Biaxial strain in the (001) plane and the maximum zone-centre phonon frequency without LO shift of Ga2InSbAs2 (Imm2)

Calculations with PBEsol in the unnamed plane-wave code were run to find the biaxial strain in the (001) plane that brings the maximum zone-centre phonon frequency without LO shift of Ga2InSbAs2 (Imm2) to 247.5 cm⁻¹, within 0.7 cm⁻¹. For this search, the permitted settings are -2, -1, 0, +1 and +2 % and no others.

The search begins at 0 %, which gives 255.0 cm⁻¹.

Too high so far. A single run cannot show the direction, so the next run is at -1 %, which gives 258.6 cm⁻¹.

The last two runs, joined by a straight line, point to about +2.1 %. Taking the nearest setting, +2 %, gives 247.6 cm⁻¹.

This lies within the tolerance, and the search ends here.

The table below gives every run in the order of execution.

| strain (%) | max. phonon at Γ, no LO shift (cm⁻¹) |
|---|---|
| 0 | 255.0 |
| -1 | 258.6 |
| 2 | 247.6 |